Suppose we need the band gap of SiGe3O8 (P2/m) to be 2.13 eV, within 0.03 eV. Calculations with revTPSS in VASP tell us which biaxial strain in the (100) plane achieves this. Calculations are available only at the following settings: -1, 0, +1 and +2 %.

A first calculation at −1 % yields 2.20 eV.

Starting at the limit of the range, the first run gave too high a value. The remaining settings all lie on one side of it. Of these, 0 % comes next. Its run gives 2.03 eV. The two neighbouring settings −1 % and 0 % bracket the target of 2.13 eV, and neither comes within the tolerance. The nearer result belongs to −1 % and equals 2.20 eV. Drawing a straight line between the two results suggests that the target would be reached at about −0.6 %.